Search across 13 films with (100) faces. Target ionisation energy: 3.115 eV ± 0.200 eV. Each candidate is run with r2SCAN+rVV10 in the unnamed code.

Mean nearest-neighbour distance of the candidates, from earlier calculations:

| candidate | crystal structure | film | mean nearest-neighbour distance (Å) |
|---|---|---|---|
| CeCo2Si2(100) | I4/mmm | 3.9 Å | 2.1795 |
| KLaTi2O6(100) | I-42m | 5.5 Å | 1.9701 |
| Na3LiAgBr2Cl3(100) | Imm2 | 7.9 Å | 2.6159 |
| Ca4As2O(100) | I4/mmm | 11.2 Å | 2.5464 |
| BaSrCa2Sb2O(100) | I4mm | 4.8 Å | 2.7086 |
| Sr2Ca2BiSbO(100) | I4mm | 4.8 Å | 2.6980 |
| Ca2PtO4(100) | Pbam | 8.6 Å | 2.0840 |
| CuSbS2(100) | Pnma | 9.0 Å | 2.3346 |
| GaAg2BS4(100) | I-4 | 13.7 Å | 2.1203 |
| TiGeO4(100) | Cmmm | 6.4 Å | 1.8208 |
| Li3PS4(100) | I-42m | 11.1 Å | 2.1573 |
| ThHfSi2O8(100) | I-4m2 | 10.3 Å | 1.7251 |
| WO3(100) | P4/ncc | 7.9 Å | 1.7649 |

For films with (100) faces, a larger mean nearest-neighbour distance has mostly gone with a lower ionisation energy in earlier results. That trend steers the selection.

1. Run 1, BaSrCa2Sb2O(100): 2.446 eV.
2. Result too low. Next candidate Na3LiAgBr2Cl3(100), mean nearest-neighbour distance 2.6159 Å, smaller than before. Result 5.769 eV.
3. Linear estimate: mean nearest-neighbour distance near 2.6899 Å. Sr2Ca2BiSbO(100), at 2.6980 Å, is nearest among those left and gives 3.108 eV.

That matches the target of 3.115 eV, so this crystal is the answer. Search closed after three runs.